The question considered here is which biaxial strain in its plane brings the mean nearest-neighbour distance of ZnSnSe2 (single layer) to 2.5779 Å, to within 0.0020 Å. It is answered by calculations in GPAW with r2SCAN. Runs were possible at 0, +1.2, +2.4 and +3.6 % only, and the discussion below is confined to these settings.

The search begins at +3.6 %, where the result is 2.5945 Å.

At +2.4 %, the calculation gives 2.5788 Å. This setting was selected because the preceding value was too high and because stretching a crystal usually moves its atoms apart.

This is sufficiently close to the target value of 2.5779 Å, and the search ends here.